Of 11 crystals of space group R-3c, one is sought whose band gap comes to 1.87 eV, within 0.10 eV. Each candidate is calculated in turn with r2SCAN in the unnamed plane-wave code.

The table gives the mean nearest-neighbour distance of the candidates, known from earlier calculations.

| candidate | mean nearest-neighbour distance (Å) |
|---|---|
| Cs6Br4O | 3.167 |
| TeS3 | 2.659 |
| LuInO3 | 2.064 |
| Ni2CuSn3 | 2.544 |
| Cu2AgSn3 | 2.623 |
| SeO3 | 1.811 |
| Na2Cl3 | 2.760 |
| TaHO3 | 1.567 |
| CdCO3 | 1.489 |
| AlInO3 | 1.940 |
| LiBiO3 | 1.945 |

The search is guided by a trend seen in earlier results for crystals of space group R-3c: where the mean nearest-neighbour distance is larger, the band gap is mostly smaller. First comes AlInO3. Its band gap is 2.80 eV. The result is too high. A crystal with a larger mean nearest-neighbour distance follows, Ni2CuSn3 at 2.544 Å, and gives 0.00 eV. Drawing a straight line through the last two results gives a mean nearest-neighbour distance of about 2.141 Å. LuInO3, with 2.064 Å, lies nearest and yields 1.91 eV. Its result meets the target of 1.87 eV within the tolerance, and the search among the crystals ends.